Among 8 crystals of three elements, I looked for one with a maximum zone-centre phonon frequency without LO shift of 1000 cm⁻¹ to within 30 cm⁻¹. The calculations were done with SOGGA11 in VASP, one candidate at a time.

The table below gives the known mean atomic mass of each candidate.

```
candidate  structure  mean atomic mass (u)
InAlN2         P-4m2                 42.45
ScInN2        P4/nmm                 46.95
V2SnC       P6_3/mmc                 58.15
B3PN2           Imm2                 15.24
Ba2AuP       Heusler                125.65
Sr2AuP       Heusler                100.80
Ca2AuP       Heusler                 77.03
Mg3BN3        P4/mmm                 17.96
```

Earlier results for crystals of three elements show that those with a higher mean atomic mass mostly have a lower maximum zone-centre phonon frequency without LO shift, so I used that to guide the choice.

First came V2SnC. Its maximum zone-centre phonon frequency without LO shift came out at 633 cm⁻¹. The result lies below the target. The next candidate was InAlN2, with a lower mean atomic mass of 42.45 u, and it gave 622 cm⁻¹. Here the rule of thumb failed: InAlN2 moved the result away from the target. Other things besides the mean atomic mass play a part, and the search went on. Since the result is below the target, I moved to a lower mean atomic mass and took B3PN2 (15.24 u), which gave 995 cm⁻¹. With 995 cm⁻¹, B3PN2 meets the target of 1000 cm⁻¹. In all, this took three runs.